Which of 8 point defects in crystals that contain sulfur has a change in volume per atom of 0.5 %, within 0.1 %? The change in volume per atom is calculated for one candidate at a time with r2SCAN+D3(BJ) in VASP. For each candidate, the distance to the site's neighbours from earlier calculations is given in the table below.

| candidate | crystal structure | defect | mean distance to neighbours (Å) |
|---|---|---|---|
| TiSnSe2S2 | P3m1 | Cl-doped, cell of 24 atoms | 2.731 |
| ZrTiSe2S2 | P3m1 | As-doped, cell of 24 atoms | 2.541 |
| In8TeSe6S | Cm | 12.5% Zn | 2.498 |
| Zr3Se4S2 | P-3m1 | As-doped, cell of 36 atoms | 2.659 |
| HfNbS4 | P-3m1 | Sc-doped, cell of 24 atoms | 2.526 |
| Mo4Te3S5 | P3m1 | Se-doped, cell of 48 atoms | 2.548 |
| Ga2SeS | P-6m2 | Cl-doped, cell of 32 atoms | 2.639 |
| BiSCl | Pnma | 25% P | 2.671 |

Earlier results for point defects in crystals that contain sulfur show a tendency for the change in volume per atom to be larger when the distance to the site's neighbours is larger. This is used to guide the selection.

1. A first calculation for As-doped ZrTiSe2S2 yields -0.6 %.
2. With the result below the target, we continue with Cl-doped Ga2SeS, whose distance to the site's neighbours is larger at 2.639 Å. It gives 0.5 %.

No further crystals need to be examined, since this one meets the target within the tolerance.